Picking a crystal by its effective electron mass from among crystals that contain tin

Which of 11 crystals that contain tin has an effective electron mass of 0.437 mₑ, within 0.010 mₑ? I calculated the effective electron mass with LDA in VASP, one candidate at a time. Here is the minimum direct gap of each candidate, as found in earlier calculations.

| candidate | structure | minimum direct gap (eV) |
|---|---|---|
| GeSnO3 | Amm2 | 2.834 |
| GeSnS4 | P3m1 | 0.732 |
| SnSiO4 | C2 | 2.991 |
| SrCaSn2O6 | P4/mmm | 1.922 |
| Sn3N4 | P31c | 0.454 |
| Si3SnC4 | P-43m | 1.808 |
| Hf3GeSn4N8 | Pm | 1.624 |
| TiSnPb2O6 | I4/m | 2.314 |
| Ba4HfSnO8 | C2/m | 3.555 |
| Hf2AgIrSn2 | R3m | 1.242 |
| MgCdSn2O4 | P4mm | 1.290 |

For crystals that contain tin, earlier results show a clear tendency: a larger minimum direct gap mostly comes with a larger effective electron mass. I let this guide the choice.

1. The search opens with Si3SnC4, whose effective electron mass turns out to be 0.584 mₑ.
2. The result is above the target, so I picked GeSnS4, whose minimum direct gap is smaller at 0.732 eV. It gives 0.318 mₑ.
3. A straight line through the last two results puts the target at a minimum direct gap of about 1.213 eV. Of the remaining candidates, Hf2AgIrSn2 comes nearest (1.242 eV), and it gives 0.436 mₑ.

So this is the crystal the search was meant to find.